Search among films that contain nitrogen for a given electron affinity

I want to find which of the 8 films that contain nitrogen reaches an electron affinity of 3.689 eV, within 0.040 eV. To answer this I calculate one candidate at a time with LDA in CP2K 2026.2. Before these calculations, all structures had been relaxed with r2SCAN. For each candidate, the band gap is known from earlier calculations:

```
candidate,crystal structure,film,band gap (eV)
Sc4InN5(010),Immm,6.8 Å,0.625
AlGa3P2N2(010),Cm,7.0 Å,1.562
AlGa3PN3(010),Cm,6.7 Å,1.577
In5AsP3N(010),Imm2,4.1 Å,0.411
Sc3AlN4(010),C2/m,7.7 Å,0.547
Al2GaB3N6(10-10),P31m,4.3 Å,1.799
KCSN(010),Pbcm,13.1 Å,4.059
Al5GaN6(10-10),P31m,14.1 Å,3.034
```

Earlier results for films that contain nitrogen show that those with a larger band gap mostly have a smaller electron affinity. This relation guides the choice among the candidates.

The first candidate is In5AsP3N(010), with an electron affinity of 4.761 eV. That is too high, so the next candidate should have a larger band gap. I chose Al2GaB3N6(10-10), whose band gap is 1.799 eV. It gives 3.416 eV. The straight line through the last two results meets the target near a band gap of 1.517 eV, so I ran AlGa3P2N2(010), whose band gap of 1.562 eV is the closest left. It gives 4.029 eV. A straight line through the last two results puts the target at a band gap of about 1.693 eV. Of the remaining candidates, AlGa3PN3(010) comes nearest (1.577 eV), and it gives 4.000 eV. After four runs, I have no candidate to propose. The results and the rule I followed point to a band gap between 1.577 eV and 1.799 eV for the wanted crystal, yet every untried candidate lies outside that range. Of the crystals computed, Al2GaB3N6(10-10) came closest, with 3.416 eV.